This search looks for the pressure at which Sr2TaBiO6 (Pmm2) reaches a lattice parameter a of 3.9365 Å, within 0.0010 Å. I ran the calculations with PBEsol in the unnamed plane-wave code. My runs are restricted to a fixed set of settings, namely 0, 2, 4 and 6 GPa.

The first run, at 0 GPa, gave 3.9640 Å. The value so far is too high. Since pressure usually shortens the lattice parameters, I moved to 2 GPa, which gave 3.9527 Å. A straight line through the last two runs reaches the target at about 4.9 GPa. The nearest available setting is 4 GPa, which gave 3.9431 Å. The linear estimate from the two latest runs is 5.4 GPa. Taking the nearest setting, 6 GPa, I obtained 3.9360 Å. The result lies within the tolerance of the target, so no further runs are needed.